### Finding the number of layers that gives Ga2TeSe (R3m) a chosen minimum direct gap

This section asks what number of layers brings the minimum direct gap of Ga2TeSe (R3m) to 0.369 eV. A tolerance of 0.050 eV applies, and the calculations use vdW-DF2 in SIESTA. All calculations start from structures that had been relaxed with PBE+D3(BJ). Runs can be carried out at 1, 2, 3 and 4 layers, and at no other setting.

The search begins at 3 layers, which yields 0.569 eV. The result lies above the target. A single run gives no direction, so the next run is at 2 layers. This yields 0.880 eV. The direction of the last step was wrong. The search turns to 4 layers, which yields 0.339 eV. This result is within the tolerance. No further run is needed.